Calculations with HSE06 in Quantum ESPRESSO 7.5 are used to track down the biaxial strain in its plane at which the minimum direct gap of MgAl2H8 (single layer) comes to 5.956 eV, allowing a margin of 0.010 eV. All values refer to crystal structures that were relaxed beforehand with r2SCAN. Because runs can only be performed at 0, +0.5, +1 and +1.5 %, the question comes down to choosing among these settings.

The first run, at 0 %, gives 6.155 eV. The search began at the edge of the range, where the result turned out too high. That narrowed the options to settings on one side only, and the following run, with +0.5 %, gives 6.084 eV.

A straight line through the last two runs reaches the target at about +1.40 %. The nearest available setting is +1.5 %, which gives 5.952 eV. The result sits close enough to the target to count as a hit, and the search finishes after three runs.